Among 13 crystals that contain nitrogen, the aim is one with a density of 5.8 g/cm³, within 0.1 g/cm³. Candidates are calculated one after another with MS-B86bl in VASP 6.6.1.

For every candidate, the mean atomic mass is known in advance:

| candidate | structure | mean atomic mass (u) |
|---|---|---|
| TiN | WC type | 31 |
| Zn2CdC3N6 | C2/m | 30 |
| Y6Al2N | Fm-3m | 67 |
| TiN | P6_3/mmc | 31 |
| YN | rock salt | 51 |
| AlBN2 | Pmn2_1 | 16 |
| TiN | rock salt | 31 |
| InAlN2 | Pmn2_1 | 42 |
| CdCN2 | R-3m | 38 |
| GaAlN2 | Pmn2_1 | 31 |
| LaN | rock salt | 76 |
| TiN | zinc blende | 31 |
| AlIn3As3N | P3m1 | 76 |

Among crystals that contain nitrogen, a higher mean atomic mass has mostly gone with a higher density in earlier results. That guided the choice here. InAlN2 comes first. The calculation gives 5.4 g/cm³. Too low. I moved to a higher mean atomic mass with YN (51 u), which gives 5.8 g/cm³. This is the crystal I was looking for, so the search ends here.